Screening crystals that contain phosphorus for a target elastic constant C11

The task is to find, among 8 crystals that contain phosphorus, one with an elastic constant C11 of 211.24 GPa, within 4.00 GPa. Candidates are calculated one after another with PBEsol in VASP.

For each candidate, the formation energy is available from earlier calculations:

```
candidate   structure  formation energy (eV/atom)
In4AsP2N          R3m                      -0.016
AlGa2AsP2        P3m1                      -0.407
AlIn2Sb2P       I-4m2                      -0.102
Al2GaSbP2       I-4m2                      -0.297
Al2GaAs2P       I-4m2                      -0.431
PdP2             Pa-3                      -0.487
Zr4AuP         P4/mcc                      -0.769
Ca3Ag3SbP2        P-6                      -0.749
```

Among crystals that contain phosphorus, a higher formation energy has mostly gone with a lower elastic constant C11 in earlier results. This guides which candidate to try next.

1. The first candidate is Ca3Ag3SbP2, and its elastic constant C11 comes out as 121.04 GPa.
2. This is too low, so we move to a crystal with a lower formation energy: Zr4AuP, with -0.769 eV/atom. It gives 213.28 GPa.

The result is within the tolerance, so this is the crystal we were looking for.